The aim is to find the biaxial strain in the (11-20) plane that brings the Fermi velocity of NbN (NiAs type) to 4.817 ×10⁵ m/s within 0.020 ×10⁵ m/s, using PBEsol calculations performed in the unnamed plane-wave code. The available runs are restricted to the settings -0.5, 0, +0.5 and +1 %.

The first run, at 0 %, gives 4.706 ×10⁵ m/s. The value is too low, but one run alone does not indicate the direction of change, so a second run follows at +1 %, giving 4.515 ×10⁵ m/s. The last two results, joined by a straight line, reach the target at roughly -0.58 %. At -0.5 %, the nearest available setting, the result is 4.815 ×10⁵ m/s. The result agrees with the target of 4.817 ×10⁵ m/s within the tolerance, so no further run is needed.